We look for the biaxial strain in the (11-20) plane that brings the density of CdHgTeS (P3m1) to 6.449 g/cm³, allowing a tolerance of 0.006 g/cm³. The calculations use r2SCAN in VASP. Since calculations could be done at 0, +0.5, +1 and +1.5 % only, the question must be answered among these values.

At 0 %, the starting point, the result is 6.459 g/cm³. +0.5 % is the next choice: the value is too high, and stretching a crystal usually lowers its density. It yields 6.431 g/cm³. Neither 0 % nor +0.5 % gives a result within the tolerance, although 6.449 g/cm³ lies between their results and the two are adjacent settings. The best we can report is 0 %, with 6.459 g/cm³. A linear estimate places the target near +0.18 %.